Matching a set maximum zone-centre phonon frequency without LO shift for ScAl3 (Cu3Au type) by varying the pressure

The maximum zone-centre phonon frequency without LO shift of ScAl3 (Cu3Au type) is calculated at several values of pressure with r2SCAN in the unnamed plane-wave code, until it reaches 395.0 cm⁻¹ to within 2.0 cm⁻¹. The settings open to calculation are limited to 0, 2.5, 5 and 10 GPa.

A first run at 0 GPa yields 345.0 cm⁻¹.

With the first result too low at an end of the range, only one side of the settings was left to try. Setting 5 GPa came next and yielded 371.4 cm⁻¹.

On a linear estimate from the two latest runs, the target lies near 9.5 GPa. The nearest setting is 10 GPa, giving 394.3 cm⁻¹.

As this is within the tolerance around the target, the search ends.